**Finding the strain along [111] under uniaxial stress that gives Si3N4 (I-43d) a target density**

At what strain along [111] under uniaxial stress does Si3N4 (I-43d) reach a density of 3.36 g/cm³, within 0.01 g/cm³? I worked it out with MACE-MPA-0 calculations in MACE. I can only run the calculations at -2.4, -1.2, 0, +1.2 and +2.4 %, so the answer has to come from one of those settings.

First I tried 0 %. That gives 3.41 g/cm³.
At this point the value is too high. Since stretching a crystal usually lowers its density, I moved to +2.4 %, which gave 3.36 g/cm³.
That is within the tolerance, so I stopped there.